Which of the crystals that contain indium has the desired effective hole mass?

Among 12 crystals that contain indium, I looked for one with an effective hole mass of 0.133 mₑ (within 0.020 mₑ), calculating candidates one by one with PBE+D3(BJ) in VASP.

For each candidate, the band gap from earlier calculations is as follows.

```
candidate             band gap (eV)
InH4NF4 (I4/mcm)               4.06
Ga2In2TeSe3 (Cm)               0.32
Al2In2Se3S (P3m1)              1.02
GaIn3Se4 (P1)                  0.76
Ga6In6Te2Se9S (P31m)           0.36
In2SeS (P2_1/m)                0.67
Ga2In2TeS3 (Cm)                0.70
AlGa9In2Se3S9 (P31m)           1.29
In6Te5S (Cm)                   0.30
AlGa2In9Se12 (P31m)            0.46
Ga5In3TeSe7 (Cm)               0.46
Al2Ga5InS8 (P3m1)              1.26
```

For crystals that contain indium, previous results indicate that the band gap and the effective hole mass tend to rise together: where the band gap is larger, the effective hole mass is mostly larger as well. This informs the order of candidates.

For the first candidate, AlGa2In9Se12, the effective hole mass comes out as 0.156 mₑ. Since the result is above the target, I chose a crystal with a smaller band gap, namely Ga2In2TeSe3 (0.32 eV), which gave 0.120 mₑ. This crystal is therefore the one that was sought.